**Finding a chosen electron affinity among films that contain zinc**

Goal: among 8 films that contain zinc, find one with an electron affinity of 4.28 eV (tolerance 0.03 eV). Each candidate is calculated separately in GPAW 26.7.0 at the PW91 level. Relaxation of the structures was done separately, with PBEsol, before the runs listed here.

The table below gives the band gap of the candidates as found in earlier calculations.

<table>
<tr><th>candidate</th><th>crystal structure</th><th>film</th><th>band gap (eV)</th></tr>
<tr><td>ZnHgSe2(11-20)</td><td>P3m1</td><td>8.3 Å</td><td>1.29</td></tr>
<tr><td>MgZnNF(11-20)</td><td>P-6m2</td><td>7.0 Å</td><td>1.38</td></tr>
<tr><td>ZnO(001)</td><td>rock salt</td><td>19.2 Å</td><td>0.89</td></tr>
<tr><td>Zn2TeSe(11-20)</td><td>P3m1</td><td>6.2 Å</td><td>2.22</td></tr>
<tr><td>ZnP2(001)</td><td>P4_12_12</td><td>4.6 Å</td><td>1.54</td></tr>
<tr><td>ZnCdHgSe3(11-20)</td><td>P3m1</td><td>6.3 Å</td><td>1.30</td></tr>
<tr><td>ZnCd2Te3(11-20)</td><td>P3m1</td><td>6.7 Å</td><td>1.70</td></tr>
<tr><td>MgZnO2(010)</td><td>–</td><td>11 Å, Mg at the surface</td><td>1.74</td></tr>
</table>

Guide for the choice: in earlier results for films that contain zinc, a larger band gap mostly comes with a smaller electron affinity. First candidate: ZnHgSe2(11-20), with an electron affinity of 4.38 eV. The result is above target. Next comes MgZnNF(11-20), whose band gap is larger at 1.38 eV, and it gives 3.25 eV. On a linear estimate, the required band gap is about 1.30 eV. The nearest remaining crystal, ZnCdHgSe3(11-20) with 1.30 eV, gives 4.26 eV. Match found. The search ends with this crystal.